Sought is the biaxial strain in the (001) plane at which Mg2C3 (Pnnm) has an electronic permittivity of 5.64, within 0.01. Calculations with PBEsol in VASP are used. The settings available for runs are limited to -3.6, -2.4, -1.2 and 0 %.

The calculation at -3.6 % yields 5.67. A result above the target was obtained at the very first setting, which lay at one end of the range. Only one direction was therefore left open, and -1.2 % was run next, giving 5.60. Linear estimation from the last two runs gives about -2.6 %. The run is made at -2.4 %, the closest available, with the result 5.63. This result lies within the tolerance of the target value, so no further runs were made.

The table below gives every run described above, in the sequence in which the runs were carried out.

```
strain (%)  electronic relative permittivity
-3.6                                    5.67
-1.2                                    5.60
-2.4                                    5.63
```